Finding the thickness of a film with (100) faces that gives Sc4AlN5 (I4/m) a target mean nearest-neighbour distance

Goal: the thickness of a film with (100) faces at which Sc4AlN5 (I4/m) has a mean nearest-neighbour distance of 2.0409 Å, within 0.0030 Å. Calculations with PBEsol in the unnamed plane-wave code. Only 3.5, 6.9, 10.4 and 13.9 Å are available as settings.

Start at 13.9 Å, giving 2.0946 Å. Too high at the first run, which used the outermost setting. The next run therefore uses 10.4 Å and gives 2.0865 Å. Still short of the target. Continuing to 3.5 Å gives 2.0400 Å. This is within tolerance, and the search ends after three runs.